## Finding the shear strain between [001] and [010] that gives Ga8As7P (Cm) a target band gap

For Ga8As7P (Cm) we ask which shear strain between [001] and [010] gives a band gap of 0.250 eV within 0.008 eV. The answer comes from a series of PBEsol calculations carried out in GPAW. Before these calculations, the structures had been relaxed with PBE, which is not the method used for the values here. Only 0, +1.8, +3.6 and +5.4 % can be chosen as settings for a run.

We start at +5.4 % and obtain 0.151 eV. The first run used a setting at one end of the range, and its value came out too low. That leaves only settings on one side, so the next run uses +3.6 %, which gives 0.198 eV. From the last two runs, a straight line suggests +1.6 %. We take the nearest available setting, +1.8 %, and obtain 0.254 eV. This matches the target of 0.250 eV within the tolerance, so the search stops after three runs.